Candidates with a given density from crystals of four elements

The target is a density of 8.9 g/cm³, with a tolerance of 0.3 g/cm³, among 9 crystals of four elements. Each candidate is calculated in turn with PET-OMat-S in UPET 0.3.1.

The following table lists the known mean atomic mass of each candidate.

```
candidate,mean atomic mass (u)
Ni2Pt2Si3Ge (P4mm),83.1
K2LiSbI6 (Fm-3m),96.8
CdHSCl (P6_3mc),45.2
GdCdHgPt (F-43m),166.3
GaInSbAs (Pm),95.3
ScGaIn2N4 (Cm),50.0
Mg6Sb2AsP (C2/m),49.5
Ni6Cu2PdSn3 (P-3m1),78.5
Ca2Ti2MnO8 (C2/m),27.6
```

Guided by earlier results for crystals of four elements, the search assumes that a higher mean atomic mass mostly means a higher density. Starting with ScGaIn2N4, the calculation gives 5.7 g/cm³. That is too low, so a crystal with a higher mean atomic mass comes next: Ni2Pt2Si3Ge, with 83.1 u. It gives 10.0 g/cm³. Following a straight line through the previous two results, a mean atomic mass of about 74.6 u should hit the target. The candidate nearest to that is Ni6Cu2PdSn3 (78.5 u), giving 9.6 g/cm³. Outcome of the search: no match. From the guiding rule and the results so far, the mean atomic mass sought is between 50.0 u and 78.5 u. Among the candidates that remain untried, none has a value in this range. Of all the computed crystals, Ni6Cu2PdSn3 came closest, at 9.6 g/cm³.